At which share of S replaced by Se would the lattice parameter a of Li2SO4 (P2_1/c) come to 8.665 Å, within 0.010 Å? We answered this with r2SCAN runs in the unnamed code. Only the settings 0, 25, 50, 75 and 100 % were accessible to the calculations.

We started at 25 %, which gave 8.504 Å. Too low, with no direction known from one run: the next run was at 0 % and gave 8.442 Å. Following a straight line through the previous two runs to about 90 %, we ran at the nearest setting, 100 %, and obtained 8.671 Å. This met the target of 8.665 Å within the tolerance after three runs in total.